Which strain along the line at right angles to a shortest lattice vector under uniaxial stress gives NbSbTe4 (single layer) the wanted density of states near the Fermi level

Goal: a density of states near the Fermi level of 0.692 states/eV per atom for NbSbTe4 (single layer), within 0.005 states/eV per atom, by choice of strain along the line at right angles to a shortest lattice vector under uniaxial stress. The runs are done with LDA in GPAW 26.7.0. The crystal structures were relaxed with PBEsol before these calculations. The calculations can be set up for the following settings and no others: 0, +1, +2 and +3 %.

The search begins at 0 %, with a result of 0.586 states/eV per atom. The first result, taken at an end of the range, was too low. This leaves only one direction open. Running with +1 % gives 0.623 states/eV per atom. From the last two runs, a linear estimate gives roughly +2.9 %. The nearest setting is +3 %, with a result of 0.691 states/eV per atom. The deviation from the target of 0.692 states/eV per atom is within the tolerance, so no further runs are needed.